We search 13 films that contain antimony for one with a surface energy of 0.78 J/m², within 0.01 J/m². One candidate at a time is calculated with PET-OMat-S+D3(BJ) in UPET.

From earlier calculations, the mean nearest-neighbour distance of every candidate is already known:

```
candidate          crystal structure   film  mean nearest-neighbour distance (Å)
ZnSb(010)                       Pbca  3.8 Å                                 2.58
MgSb2O6(100)                P4_2/mnm  9.5 Å                                 1.98
In4SbAs3(11-20)                 P3m1  4.4 Å                                 2.65
AlGa2SbAs2(100)                I-4m2  4.2 Å                                 2.46
Al2In3SbP4(010)                   Cm  6.2 Å                                 2.46
Al5Sb2P3(100)                  I-4m2  4.1 Å                                 2.37
Al3SbAs2(11-20)                 P3m1  4.1 Å                                 2.45
Ga3SbAsP(100)                   Imm2  6.0 Å                                 2.45
In3SbP2(11-20)                  P3m1  8.7 Å                                 2.60
InSb(11-20)                 wurtzite  9.4 Å                                 2.84
Al2GaSbAs2(11-20)               P3m1  8.3 Å                                 2.49
Ga3Sb2As(100)                  I-4m2  8.5 Å                                 2.56
Al2Ga3Sb5(11-20)                 R3m  4.3 Å                                 2.63
```

For films that contain antimony, earlier results give a useful rule: when the mean nearest-neighbour distance is larger, the surface energy is mostly lower. The choice below follows this rule.

Starting with Al2Ga3Sb5(11-20), we obtain 0.61 J/m². The value is short of the target, so a crystal with a smaller mean nearest-neighbour distance comes next. For Al2GaSbAs2(11-20), with 2.49 Å, the result is 0.76 J/m². The result is below the target. The next choice is a crystal with a smaller mean nearest-neighbour distance: AlGa2SbAs2(100), at 2.46 Å. It gives 0.67 J/m². AlGa2SbAs2(100) gives a result further from the target, although the rule of thumb suggested otherwise. Other factors besides the mean nearest-neighbour distance play a role. The search continues. To raise the result, we choose a smaller mean nearest-neighbour distance. The candidate Al5Sb2P3(100) (2.37 Å) gives 0.77 J/m². This matches the target of 0.78 J/m² within the tolerance, so this crystal is the one we are looking for.